Tuning the volume per atom of TaW2N3 (P-62c) by biaxial strain in the (0001) plane

The volume per atom of TaW2N3 (P-62c) should come to 10.45 Å³, within 0.04 Å³. The biaxial strain in the (0001) plane that achieves this is sought with PBE in VASP 6.6.1. At -1.2, 0, +1.2 and +2.4 % a run is possible, and at no other setting.

A first calculation at 0 % returns 10.56 Å³.
Current value: too high. It is known that stretching a crystal usually gives it more volume. Accordingly, -1.2 % comes next and gives 10.37 Å³.
Between -1.2 % and 0 %, two neighbouring settings, the result passes 10.45 Å³. Neither is close enough. -1.2 % is nearest, with 10.37 Å³. By a straight line, the target would be reached at about -0.7 %.